The question here is at which biaxial strain in the (001) plane the volume per atom of SiGe2SnO8 (Pmmm) reaches 10.17 Å³, within 0.03 Å³. We answer it with MACE-MPA-0 calculations in MACE 0.3.16. Runs can be done at -1.5, -0.75, 0, +0.75 and +1.5 %, but not at any setting in between or beyond.

We start at 0 % and get 10.03 Å³.

The value we have is too low, and we know that stretching a crystal usually gives it more volume. That points us to +1.5 %. This run gives 10.29 Å³.

A straight line through the last two runs reaches the target at about +0.81 %. The nearest available setting is +0.75 %, which gives 10.16 Å³.

This lies within the tolerance, and we stop here after three runs.

All runs from this study are collected in the following table, from first to last.

| strain (%) | volume per atom (Å³) |
|---|---|
| 0 | 10.03 |
| 1.5 | 10.29 |
| 0.75 | 10.16 |